### Determination of the pressure at which YNbO4 (P-4m2) reaches a specified density

The question addressed here is what pressure gives YNbO4 (P-4m2) a density of 6.52 g/cm³, within 0.03 g/cm³. It is answered by a sequence of LDA calculations in VASP 6.6.1. Calculations are available only at the following settings: 0, 5, 10, 15 and 20 GPa.

A first calculation at 20 GPa returns 6.65 g/cm³. So far the result is too high. It is known that pressure raises the density. The search therefore moves to 10 GPa, which yields 6.40 g/cm³. From the last two runs, a linear estimate puts the target at about 14.8 GPa. Of the settings available, 15 GPa lies closest, and there the result is 6.53 g/cm³. This lies within the tolerance around the target of 6.52 g/cm³, and the search ends after three runs.